Step by step: screening crystals that contain lead for their band gap

The task is to pick, from 10 crystals that contain lead, the one whose band gap is 3.771 eV within 0.100 eV. We work through the candidates one by one, using GLLB-SC in GPAW 26.7.0. Before these calculations, the crystal structures had been relaxed with a different method, r2SCAN.

Before starting, it helps to list what we already know: the mean atomic mass of every candidate.

| candidate | structure | mean atomic mass (u) |
|---|---|---|
| CsPbBr3 | cubic perovskite | 115.96 |
| Cs2PbCl6 | Fm-3m | 76.19 |
| Mg2ZrPbO6 | Fm-3m | 44.30 |
| Hg2Pb6Se5S3 | Pm | 133.46 |
| SnPbCl2F2 | P4mm | 72.47 |
| PbTiO3 | I4/m | 60.61 |
| Pb2TeSe | P2/m | 155.24 |
| Hf3PbO8 | Immm | 72.56 |
| Ti4Pb2O9F2 | C2/m | 46.34 |
| Ge2PbTe3 | Immm | 122.54 |

When we look at earlier results for crystals that contain lead, a higher mean atomic mass tends to go with a smaller band gap. That gives us a sensible way to choose.

Starting with Cs2PbCl6, we get a band gap of 3.082 eV. Too low. The next candidate should have a lower mean atomic mass, so we take PbTiO3, at 60.61 u, and get 3.705 eV. We are now close enough to the target of 3.771 eV, and this crystal is the one we wanted.